Pressure and the change in volume per atom of HgO (rock salt)

For HgO (rock salt), the question was at which pressure its change in volume per atom would equal -5.51 %, within 0.30 %. It was answered with MACE-MPA-0 calculations run in MACE 0.3.16. Only 4, 8, 12 and 16 GPa were available as settings for the runs.

The starting point was 16 GPa, where the value came out as -9.48 %. Starting from an extreme setting gave a value that was too low. With every remaining setting on one side, 8 GPa was tried next, and the result was -5.44 %. That value was close enough to -5.51 %, and the search stopped there, having taken two runs. Exactly -5.51 % would have been reached at about 8.14 GPa, interpolating between the runs.